At which biaxial strain in the (100) plane does the mean nearest-neighbour distance of ZnCdSi2As4 (I-4) reach 2.4000 Å, within 0.0010 Å? We answer this with r2SCAN calculations in the unnamed code. The available runs cover -1, 0, +1 and +2 %, and no other settings.

Our first run is at 0 %. The result is 2.4094 Å. We move to -1 %, since the value so far is too high and stretching a crystal usually moves its atoms apart. This run gives 2.4003 Å. That meets the target of 2.4000 Å within the tolerance, and the search ends.